## Selecting from crystals that contain indium a crystal of given minimum direct gap

There are 12 crystals that contain indium to choose from, and the aim is a minimum direct gap of 1.075 eV, within 0.060 eV. Each candidate's minimum direct gap is computed separately at the B3PW91 level in VASP. All structures had been relaxed beforehand at the r2SCAN level.

The mean atomic mass is already known for every candidate and is listed in the following table.

\begin{tabular}{lrr}
\hline
candidate & structure & mean atomic mass (u) \\
\hline
LiInO2 & I4\_1/amd & 38.44 \\
GaIn5Sb6 & P3m1 & 114.53 \\
AlIn4As5 & I-4m2 & 86.09 \\
AlIn4P5 & I-4m2 & 64.11 \\
ZnInNO & Pmc2\_1 & 52.55 \\
GaIn5N6 & P3m1 & 60.66 \\
In2CuAsTe2 & I-4m2 & 103.88 \\
In2CuAsSe2 & I-4m2 & 87.67 \\
GaIn5P6 & P3m1 & 69.14 \\
AlIn4Sb5 & I-4m2 & 109.51 \\
GaIn5As6 & P3m1 & 91.11 \\
In2AsP & I-42d & 83.88 \\
\hline
\end{tabular}

The choice is guided by earlier results for crystals that contain indium, in which the minimum direct gap is mostly smaller where the mean atomic mass is higher.

First in line is In2CuAsSe2, with a calculated minimum direct gap of 0.594 eV. To raise the result, a candidate with a lower mean atomic mass is needed, and In2AsP (83.88 u) is calculated next, giving 1.097 eV. The result agrees with the target of 1.075 eV to within the tolerance, so this crystal is the one required.